**Searching films that contain silicon for a given ionisation energy**

Which of 12 films that contain silicon has an ionisation energy of 8.797 eV, within 0.080 eV? To answer this, the candidates are calculated one at a time with LDA in GPAW. Before these calculations, the structures were relaxed with PBEsol. The table below lists the band gap of each candidate. These values come from earlier calculations.

| candidate | crystal structure | film | band gap (eV) |
|---|---|---|---|
| SiGeN2O(010) | Cc | 8.5 Å | 2.41 |
| ZrSiSeO3(110) | – | 9 Å, Se at the surface | 1.17 |
| SiO2(100) | rutile | 18.9 Å | 4.64 |
| Si5Ge(010) | Imm2 | 17.4 Å, H-capped | 0.72 |
| Si3N4(0001) | P6_3/m | 4.4 Å | 1.27 |
| SiGe(110) | zinc blende | 3.9 Å, H-capped | 2.18 |
| Si3SnC4(11-20) | P3m1 | 8.0 Å | 0.22 |
| MgSiAs2(11-20) | – | 10 Å, As at the surface | 0.39 |
| Si3Ge(11-20) | R3m | 5.8 Å, H-capped | 1.38 |
| ZnSiO3(100) | C2/m | 11.8 Å | 1.40 |
| SiC(110) | zinc blende | 10.8 Å, H-capped | 1.74 |
| Si6SnC(11-20) | R3m | 3.7 Å | 0.18 |

Earlier results for films that contain silicon show that those with a larger band gap mostly have a higher ionisation energy. This guides the choice. SiGe(110) is the first candidate. Its ionisation energy is 5.005 eV. The result is too low. The next candidate is SiO2(100), with a larger band gap of 4.64 eV. It gives 8.794 eV. That matches the target. No further crystal needs to be checked.